Which of 15 films with (010) faces that contain oxygen has an electron affinity of 2.84 eV, within 0.20 eV? We calculate the electron affinity for one candidate at a time, using PBEsol in Quantum ESPRESSO.

The mean nearest-neighbour distance of each candidate has been calculated before. These results are collected below.

```json
[
  {"candidate": "Sn3PbO8(010)", "crystal structure": "Cmmm", "film": "6.8 Å", "mean nearest-neighbour distance (Å)": 2.03},
  {"candidate": "Ta2O5(010)", "crystal structure": "Cmmm", "film": "6.5 Å", "mean nearest-neighbour distance (Å)": 1.93},
  {"candidate": "SnSiO4(010)", "crystal structure": "Cmmm", "film": "12.9 Å", "mean nearest-neighbour distance (Å)": 1.85},
  {"candidate": "Mg2CdO3(010)", "crystal structure": "Immm", "film": "4.4 Å", "mean nearest-neighbour distance (Å)": 2.15},
  {"candidate": "Li2NbSbO6(010)", "crystal structure": "Amm2", "film": "6.6 Å", "mean nearest-neighbour distance (Å)": 1.88},
  {"candidate": "V2O5(010)", "crystal structure": "Pmmn", "film": "17.3 Å", "mean nearest-neighbour distance (Å)": 1.69},
  {"candidate": "LiYO2(010)", "crystal structure": "P2_1/c", "film": "15.2 Å", "mean nearest-neighbour distance (Å)": 1.97},
  {"candidate": "AuBiO3(010)", "crystal structure": "Ama2", "film": "13.2 Å", "mean nearest-neighbour distance (Å)": 2.03},
  {"candidate": "Na3In2CoO6(010)", "crystal structure": "C2/m", "film": "4.7 Å", "mean nearest-neighbour distance (Å)": 2.05},
  {"candidate": "TiGeO4(010)", "crystal structure": "Cmmm", "film": "9.6 Å", "mean nearest-neighbour distance (Å)": 1.88},
  {"candidate": "LaYO3(010)", "crystal structure": "C2/m", "film": "3.8 Å", "mean nearest-neighbour distance (Å)": 2.18},
  {"candidate": "Na3PN2O6(010)", "crystal structure": "Imm2", "film": "15.7 Å", "mean nearest-neighbour distance (Å)": 1.61},
  {"candidate": "Ca3MnO4(010)", "crystal structure": "C2/m", "film": "8.3 Å", "mean nearest-neighbour distance (Å)": 2.17},
  {"candidate": "Ba2LaSbO6(010)", "crystal structure": "C2/m", "film": "12.1 Å", "mean nearest-neighbour distance (Å)": 2.16},
  {"candidate": "LaNbO4(010)", "crystal structure": "C2/c", "film": "11.4 Å", "mean nearest-neighbour distance (Å)": 1.95}
]
```

Among films with (010) faces that contain oxygen, a larger mean nearest-neighbour distance has mostly gone with a smaller electron affinity in earlier results. This helps us decide which candidate to try. The search opens with TiGeO4(010), whose electron affinity turns out to be 6.70 eV. The value is above the target. We therefore choose Ca3MnO4(010), which has a larger mean nearest-neighbour distance of 2.17 Å, and obtain 1.83 eV. A straight line through the last two results puts the target at a mean nearest-neighbour distance of about 2.11 Å. Of the crystals left, Mg2CdO3(010) comes nearest, with 2.15 Å. It gives 3.33 eV. Too high. To bring the value down, we move to a larger mean nearest-neighbour distance. The next candidate is Ba2LaSbO6(010) with 2.16 Å, and it gives 2.73 eV. This crystal meets the target of 2.84 eV. The search took four runs.